The search covers 15 crystals of space group R3m and looks for an estimated Vickers hardness of 18.2 GPa, allowing 0.1 GPa. Candidates are calculated singly with PBEsol, using the unnamed code. Each candidate's bulk modulus has been calculated before, and the table below summarizes these results.

```
candidate,bulk modulus (GPa)
AlIn3Sb3P,49.43
GaAlSb2,52.70
GaIn3Sb2P2,54.83
AlGa4As5,69.83
AlGa3Sb3P,57.95
AlIn3Sb3As,46.80
AlGa3InAs5,65.76
Al3Ga2As5,71.16
Al4GaP5,86.54
Ga2In5As7,58.09
B5SbAsP3,144.42
Si7Sn3,70.05
In7Sb3As4,48.80
Al7Sb2As4P,66.85
In5Sb3P2,49.14
```

Earlier results for crystals of space group R3m indicate that a higher bulk modulus mostly goes with a higher estimated Vickers hardness, and the workflow uses this to choose among the candidates.

Beginning with AlGa4As5, the workflow obtains an estimated Vickers hardness of 6.4 GPa. This is too low, so the next candidate should have a higher bulk modulus. The choice is B5SbAsP3, whose bulk modulus is 144.42 GPa, and it gives 18.2 GPa. This crystal is therefore the one the search was looking for, and the search ends after two runs.